Task: find the biaxial strain in the (0001) plane at which the volume per atom of LiTi3S6 (P-3m1) reaches 17.3 Å³, within 0.1 Å³. Each trial is a PBE+D3(BJ) calculation in the unnamed code. Runs can only be set up at the following settings: 0, +1, +2 and +3 %.

The first run, at +3 %, gives 17.6 Å³.
So far the result is too high, and it is known that stretching a crystal usually gives it more volume. The search therefore continues with +2 % and obtains 17.4 Å³.
That is close enough to 17.3 Å³ to lie within the tolerance, so the search stops after two runs.